# The minimum direct gap of AlBP2 (Pm) as a function of strain along [001] under uniaxial stress

For AlBP2 (Pm), we seek the strain along [001] under uniaxial stress at which the minimum direct gap comes to 2.03 eV within 0.01 eV, using PBE0@PBE calculations in GPAW. The calculations rest on structures relaxed earlier with PBE. Calculations are available only at -1, -0.5, 0, +0.5 and +1 %, so the answer must be chosen from these settings.

In the first run, at -0.5 %, the value obtained is 2.06 eV. The result lies above the target, but one run cannot tell which way the setting should move. A run at 0 % gives 2.03 eV. This agrees with the target of 2.03 eV within the tolerance, so the search ends after two runs.